This section reports on a search for the share of V replaced by Mn at which VFeCoSi (F-43m) attains a volume per atom of 11.181 Å³, with a tolerance of 0.020 Å³. All runs use PET-OMat-S in UPET 0.3.1. Calculations can be carried out only at the following settings: 0, 25, 50, 75 and 100 %.

The initial run was made at 50 % and produced 11.125 Å³. As the value is too low and the direction of the dependence is not yet known, a second run followed at 75 %, with the result 11.077 Å³. A straight line through the last two runs reaches the target at about 21 %. The nearest available setting is 25 %, which gave 11.182 Å³. The tolerance is met, and the search is accordingly closed.